The aim here is to find the biaxial strain in the (010) plane at which the effective hole mass of Si3GeO8 (P2/m) equals 1.17 mₑ to within 0.01 mₑ. The calculations use PBEsol as implemented in VASP. Calculations are available only at -2, -1, 0, +1 and +2 %.

Beginning at 0 %, the calculation returns 1.23 mₑ. This is too high, and a single run does not show which direction lowers it, so a second run is made at −1 %. It gives 1.20 mₑ.

A straight line through the last two runs reaches the target at about −2.0 %. The nearest available setting is −2 %, which gives 1.17 mₑ. This satisfies the tolerance around the target 1.17 mₑ, and the search concludes after three runs.